## The pressure at which CoSi2 (fluorite) attains a given minimum optical phonon frequency

Which pressure brings the minimum optical phonon frequency of CoSi2 (fluorite) to 328 cm⁻¹, within 1 cm⁻¹, was established by successive PET-OMat-S calculations with UPET. Calculations are available only at 0, 3, 6 and 12 GPa, so the search is confined to these settings.

At 6 GPa, the initial run yields 334 cm⁻¹. Since the value exceeds the target and one run gives no indication of direction, the next calculation is placed at 0 GPa, yielding 319 cm⁻¹. Drawing a straight line through the last two points suggests a setting of about 3.6 GPa. The calculation at 3 GPa, the nearest possible value, gives 327 cm⁻¹. That result falls within the tolerance, which brought the search to an end.